### Candidate search for a given volume per atom among crystals of space group I-4

Search among 13 crystals of space group I-4 for a volume per atom of 22.5 Å³, within 0.3 Å³. Method: r2SCAN in VASP, one candidate per run.

Candidates, with mean atomic mass as already known:

| candidate | mean atomic mass (u) |
|---|---|
| V4Ge5Sn | 69 |
| ZnAu2SnS4 | 88 |
| GaIn4P5 | 68 |
| Cu2HgSnSe4 | 95 |
| BSbO4 | 33 |
| ZnAl2S4 | 35 |
| Al5AsP4 | 33 |
| AlGaCdTe4 | 103 |
| Sc2CuAgS4 | 49 |
| InB4Sb4P | 68 |
| Be2GeSnAs4 | 64 |
| MgHgGe2As4 | 84 |
| In2HgS4 | 80 |

Guide for the choice: in earlier results on crystals of space group I-4, those with a higher mean atomic mass mostly had a larger volume per atom.

1. The first candidate is V4Ge5Sn, with a volume per atom of 18.1 Å³.
2. The value is too low. ZnAu2SnS4, with a higher mean atomic mass of 88 u, comes next and gives 22.5 Å³.

This is the crystal that was sought. The search ends.